This search looked for the biaxial strain in the (010) plane that brought the volume per atom of Co2CS (Pmn2_1) to 11.013 Å³, within 0.008 Å³, using PBE calculations in VASP 6.6.1. Runs were possible only at -1.5, -1, -0.5 and 0 %.

At 0 %, the first result was 11.075 Å³. The value so far was too high. Since stretching a crystal usually gives it more volume, the next run used -1 %, which gave 10.961 Å³. A straight line through the last two runs reached the target at about -0.54 %. The nearest available setting was -0.5 %, which gave 11.012 Å³. That value was close enough to 11.013 Å³, and the search stopped there, having taken three runs.